# Finding the pressure that gives HfCd4SnO8 (P2/m) a chosen lattice parameter b

Our task is to find the pressure at which HfCd4SnO8 (P2/m) has a lattice parameter b of 3.216 Å, within 0.003 Å. Calculations with SevenNet-l3i5, run in SevenNet, will answer it. We can carry out runs at 0, 2.5, 5 and 7.5 GPa and at no other settings.

The first run, at 0 GPa, gives 3.238 Å. So far the value is too high. Physics gives a clear hint here: pressure usually shortens the lattice parameters. Following that hint, we move to 5 GPa and obtain 3.211 Å. The target is caught between 0 GPa and 5 GPa. A run at 2.5 GPa, in between, gives 3.224 Å. Linear interpolation between 2.5 GPa and 5 GPa suggests the target of 3.216 Å would be reached at about 4.0 GPa, but that is not one of the available settings. Neither 2.5 GPa nor 5 GPa lands within the tolerance. The closer one is 5 GPa, which gives 3.211 Å.